**Matching a target minimum direct gap in BaO (NiAs type) through the pressure**

Here the goal is a minimum direct gap of 2.33 eV for BaO (NiAs type), within 0.01 eV, and the setting to vary is pressure. All runs use PBEsol in GPAW. Settings other than 0, 4, 8, 12 and 16 GPa could not be run, so only those values are covered.

Starting at 0 GPa, the result is 2.38 eV.
With the first run at the end of the range already too high, the search could only move one way. Running 8 GPa gave 2.28 eV.
Linearly, the last two runs point to about 4.0 GPa. I used 4 GPa, the nearest setting, and got 2.33 eV.
That is within tolerance of the target, so the search stops here.